Tuning the effective electron mass of Cs2NiO2 (I4/mmm) through the biaxial strain in the (001) plane

Which biaxial strain in the (001) plane gives Cs2NiO2 (I4/mmm) an effective electron mass of 3.57 mₑ? We accept any result within 0.02 mₑ. To find out, we run PBEsol calculations in VASP 6.6.1. Only the following settings can be chosen for a run: -2.4, -1.6, -0.8 and 0 %.

We begin at 0 %. The first run gives 3.93 mₑ. The first run sat at one end of the range of settings, and its result came out too high. That leaves settings on one side only. The next run, at -0.8 %, gives 3.81 mₑ. A linear estimate from the last two runs points to about -2.40 %. We cannot use that exact value. The closest setting is -2.4 %, and it gives 3.58 mₑ. We have hit the target within the tolerance. The search is over.